Which of 12 crystals that contain selenium has a minimum direct gap of 4.686 eV, within 0.100 eV? We calculate the minimum direct gap with GLLB-SC in GPAW, one candidate at a time. All structures here are relaxed beforehand with PBE. The table lists the mean atomic mass of each candidate, which we already know.

```
candidate      structure  mean atomic mass (u)
SnSe2             P6_222                 92.22
ZnPtSe2             C2/m                104.60
In2SeS            Pmn2_1                 85.17
CaPbSe2           P4/mmm                101.31
CdPbTeSe            Pmm2                131.55
Cd5Te3Se2             Cm                110.28
BeCd2SeS2           P3m1                 62.82
Mg6ZnSnSe8          C2/m                 60.11
BaMgTeSe             R3m                 92.05
Na2Se       antifluorite                 41.65
ZnCd3Se4              Cm                 89.81
SnPb2SeS2           P3m1                112.70
```

Earlier results on crystals that contain selenium point to a trend: where the mean atomic mass is higher, the minimum direct gap is mostly smaller. This trend guides the choice. The first candidate is SnPb2SeS2. It gives 0.634 eV. Since the value lies below the target, we move to a lower mean atomic mass and take Na2Se, at 41.65 u. It yields 4.755 eV. This crystal meets the requirement, and we end the search.